For Li2SiO3 (Cmc2_1), the task is to locate the biaxial strain in the (001) plane that gives a mean nearest-neighbour distance of 1.728 Å, with a tolerance of 0.002 Å. The runs are done with rev-vdW-DF2 in CP2K 2026.2. We cannot choose the setting freely, because runs are possible only at -3.6, -2.4, -1.2 and 0 %.

We start at -2.4 % and obtain 1.716 Å. Our current result is too low. We know from physics that stretching a crystal usually moves its atoms apart. This points to -1.2 % as the next setting, and the calculation gives 1.724 Å. The change was in the right direction, yet too small. Going further, to 0 %, gives 1.733 Å. Since -1.2 % and 0 % are adjacent settings and the target of 1.728 Å lies between their results, the search cannot be refined any further. Neither result is within the tolerance. We report -1.2 % as the closer one, with 1.724 Å. Drawing a straight line between the two results, the target would be reached at about -0.7 %.

For reference, the runs described in this section are gathered below, listed in the order in which they were performed.

```
strain (%)  mean nearest-neighbour distance (Å)
-2.4                                      1.716
-1.2                                      1.724
0                                         1.733
```